Using PBEsol in VASP 6.6.1, I searched for the biaxial strain in the (001) plane at which the calculated density of Mo4SiGe7 (Pm) equals 8.341 g/cm³ to within 0.030 g/cm³. Calculations can be carried out only at the following settings: 0, +1.5, +3 and +4.5 %.

I started the search at +1.5 %, which gave 8.140 g/cm³.

The value obtained so far was too low. Since stretching a crystal usually lowers its density, I chose 0 % as the next setting, which gave 8.323 g/cm³. This is close enough to 8.341 g/cm³ to fall within the tolerance, so no further runs were needed.